The question is which of 9 crystals that contain sodium reaches an effective electron mass of 0.893 mₑ, within 0.030 mₑ. I compute the candidates one by one with PBE+D4 in CP2K. From earlier calculations, I already have the band gap for every candidate:

```json
[
  {"candidate": "Rb3NaBr4", "structure": "Pm-3m", "band gap (eV)": 3.745},
  {"candidate": "NaAgO", "structure": "I4/mmm", "band gap (eV)": 1.212},
  {"candidate": "Na4SrSe2F2", "structure": "P4/mmm", "band gap (eV)": 1.232},
  {"candidate": "KNa2SbS4", "structure": "I-42m", "band gap (eV)": 1.761},
  {"candidate": "NaCaIn3P4", "structure": "P-43m", "band gap (eV)": 0.591},
  {"candidate": "K2NaSbS4", "structure": "I-42m", "band gap (eV)": 1.930},
  {"candidate": "Na4SrTe2F2", "structure": "P4/mmm", "band gap (eV)": 0.565},
  {"candidate": "NaLi2Bi3S6", "structure": "C2/m", "band gap (eV)": 1.385},
  {"candidate": "NaBrO3", "structure": "P2_13", "band gap (eV)": 4.062}
]
```

My choice was guided by earlier results for crystals that contain sodium. In these, a larger band gap mostly comes with a larger effective electron mass.

Starting with K2NaSbS4, I obtain an effective electron mass of 0.936 mₑ. The result is too high. I move to a smaller band gap and try KNa2SbS4 (1.761 eV), which gives 0.886 mₑ. With this result, the search is complete. This is the crystal I was after.